**Volume per atom of SiGe5N8 (Pm) as a function of strain along [001] under uniaxial stress**

PET-OMAD-S calculations in UPET 0.3.1 locate the strain along [001] under uniaxial stress that gives SiGe5N8 (Pm) a volume per atom of 12.033 Å³, within 0.005 Å³. The available runs cover -0.75, 0, +0.75 and +1.5 % and no settings in between.

The search begins at +0.75 %, which gives 12.071 Å³. The current result is too high, and stretching a crystal usually gives it more volume. The search therefore tries -0.75 % next and obtains 11.998 Å³. A linear estimate from the last two results points to roughly -0.03 %, so the next run goes to 0 %, the closest available setting, and returns 12.036 Å³. The result lies within the tolerance, which ends the search after three runs.